The objective was a minimum direct gap of 2.44 eV (tolerance 0.01 eV) for Al4SeC2S (I-4), adjusted through the shear strain between [100] and [001]. Runs were done in VASP with G0W0@r2SCAN. The structures were not relaxed in these runs. They had been relaxed earlier with r2SCAN. No runs could be made outside the settings 0, +1.8, +3.6 and +5.4 %.

A first calculation at 0 % returned 2.47 eV.

Since the first run was already at the limit of the range and gave too high a value, the remaining settings all lay in one direction. +3.6 % was selected next. Result: 2.37 eV.

A linear estimate from the last two results put the target at about +1.1 %. The run was made at +1.8 %, the closest setting, and gave 2.44 eV.

This was within the tolerance, and the search ended after three runs.

All runs from the steps above were collected in the table below, earliest first.

| strain (%) | minimum direct gap (eV) |
|---|---|
| 0 | 2.47 |
| 3.6 | 2.37 |
| 1.8 | 2.44 |